PtSi (Pnma): finding the biaxial strain in the (010) plane that gives the wanted volume per atom

Goal: a volume per atom of 14.782 Å³ for PtSi (Pnma), within 0.020 Å³, by adjusting the biaxial strain in the (010) plane. Calculations: r2SCAN, VASP 6.6.1. I have -2.25, -1.5, -0.75 and 0 % to choose from when setting up runs, and nothing in between.

First run: 0 %, result 15.094 Å³. The result so far is too high. Since stretching a crystal usually gives it more volume, I moved to -0.75 %, which gives 15.001 Å³. The linear estimate from the last two points is about -2.52 %. I ran the closest available setting, -2.25 %, and got 14.787 Å³. This meets the target of 14.782 Å³ within the tolerance, and I stopped after three runs.